Screening crystals of two elements for a chosen mean nearest-neighbour distance

The task is to find, among 11 crystals of two elements, a crystal with a mean nearest-neighbour distance of 3.09 Å, give or take 0.04 Å. We compute the candidates one by one with r2SCAN+D3(BJ) in VASP. We already have the mean atomic mass for each crystal, listed below.

| candidate | mean atomic mass (u) |
|---|---|
| NbBr5 (I4/m) | 82.07 |
| PbSb (P4/mmm) | 164.48 |
| La5Si3 (I4/mcm) | 97.35 |
| NbS2 (Pa-3) | 52.34 |
| WSe2 (R3m) | 113.93 |
| BeTe (P-3m1) | 68.31 |
| BiI (rock salt) | 167.94 |
| In2O (Pn-3m) | 81.88 |
| SrSe (rock salt) | 83.30 |
| SiO2 (P3_121) | 20.03 |
| NbSe2 (R3m) | 83.62 |

Among crystals of two elements, mean atomic mass and mean nearest-neighbour distance mostly rise together: a higher mean atomic mass tends to mean a larger mean nearest-neighbour distance. This guides our choice. The search begins with BeTe. The result is 2.45 Å. The value is below the target. We move to a higher mean atomic mass and try WSe2 (113.93 u), which gives 2.53 Å. Too low. Next is PbSb, whose mean atomic mass is higher, at 164.48 u. The result is 3.10 Å. This is the crystal we wanted. We stop here.